A beginner's guide to choosing among crystals that contain indium by minimum direct gap

Our question: among 13 crystals that contain indium, which one has a minimum direct gap of 0.35 eV, to within 0.07 eV? Each candidate is calculated separately with LDA in VASP 6.6.1. The following table collects the volume per atom of each candidate from earlier calculations.

<table>
<tr><th>candidate</th><th>structure</th><th>volume per atom (Å³)</th></tr>
<tr><td>Sc3In2N5</td><td>Immm</td><td>11.48</td></tr>
<tr><td>AlInO3</td><td>R32</td><td>10.33</td></tr>
<tr><td>InSe</td><td>C2/m</td><td>24.74</td></tr>
<tr><td>ZnAlInO4</td><td>R3m</td><td>10.93</td></tr>
<tr><td>AlInCu2SeS3</td><td>P1</td><td>19.63</td></tr>
<tr><td>AlInCu2Se4</td><td>I-4</td><td>22.07</td></tr>
<tr><td>GaInO3</td><td>R3c</td><td>10.75</td></tr>
<tr><td>YSc2InN4</td><td>P4/mmm</td><td>12.12</td></tr>
<tr><td>ScGaIn4N6</td><td>P3m1</td><td>14.22</td></tr>
<tr><td>Y3AlGaIn3N8</td><td>Cm</td><td>12.06</td></tr>
<tr><td>InAgO2</td><td>R-3m</td><td>14.19</td></tr>
<tr><td>In7BAs2P6</td><td>Pm</td><td>23.53</td></tr>
<tr><td>Lu2GaInO6</td><td>P-3m1</td><td>12.89</td></tr>
</table>

For crystals that contain indium, earlier results suggest that a larger volume per atom usually goes with a smaller minimum direct gap. This helps us decide which candidate to try. First up is Lu2GaInO6, for which we obtain 1.58 eV. To bring the value down toward the target, we try AlInCu2Se4, with a larger volume per atom of 22.07 Å³. The result is 0.31 eV. This is within the tolerance of the target, so this crystal is the one we were looking for.